**Search for a target minimum direct gap among crystals with the fluorite structure**

This section identifies which of 13 crystals with the fluorite structure has a minimum direct gap of 9.60 eV, within 0.30 eV. The minimum direct gap is calculated for one candidate at a time with G0W0@PBE in VASP 6.6.1. Before these calculations, the structures had been relaxed using PBEsol.

The candidates and their previously known mean atomic mass are as follows.

<table>
<tr><th>candidate</th><th>mean atomic mass (u)</th></tr>
<tr><td>BaF2</td><td>58</td></tr>
<tr><td>BeF2</td><td>16</td></tr>
<tr><td>CdF2</td><td>50</td></tr>
<tr><td>PbF2</td><td>82</td></tr>
<tr><td>HfO2</td><td>70</td></tr>
<tr><td>TiO2</td><td>27</td></tr>
<tr><td>ZrO2</td><td>41</td></tr>
<tr><td>SrCl2</td><td>53</td></tr>
<tr><td>CaF2</td><td>26</td></tr>
<tr><td>SrF2</td><td>42</td></tr>
<tr><td>HgF2</td><td>80</td></tr>
<tr><td>BaCl2</td><td>69</td></tr>
<tr><td>MgF2</td><td>21</td></tr>
</table>

Earlier calculations on crystals with the fluorite structure indicate that mean atomic mass and minimum direct gap mostly move in opposite directions: a higher mean atomic mass usually accompanies a smaller minimum direct gap. The candidates are chosen accordingly.

1. The first candidate is BeF2, with a minimum direct gap of 10.98 eV.
2. The value lies above the target. The search therefore moves to CaF2, with a higher mean atomic mass of 26 u, and obtains 10.90 eV.
3. As the result exceeds the target, the next candidate has a higher mean atomic mass. This is SrF2, at 42 u, which gives 10.31 eV.
4. The last two results, taken on a straight line, point to a mean atomic mass of about 61 u. The closest remaining crystal, BaF2 with 58 u, gives 9.76 eV.

This crystal is therefore the one sought, and the search ends.